Finding the share of Ti replaced by Sc that gives Ti (hcp) a chosen longitudinal speed of sound

Using r2SCAN in VASP, I searched for the share of Ti replaced by Sc at which Ti (hcp) has a longitudinal speed of sound of 5.624 km/s, with a tolerance of 0.030 km/s. Because the available runs cover just 0, 50, 87.5 and 100 %, the question can only be answered to the resolution of these settings.

The search began with a run at 0 %, giving 6.386 km/s. The first run used the setting at one end of the available range, and the value it gave was too high. This meant that only the settings on one side of it were left to try, so the next run used 50 %, which gave 5.778 km/s. Since the last step did not go far enough, the next run was at 87.5 %, further on. The result is 5.639 km/s. This lies close enough to the target of 5.624 km/s, and the search was therefore stopped after three runs.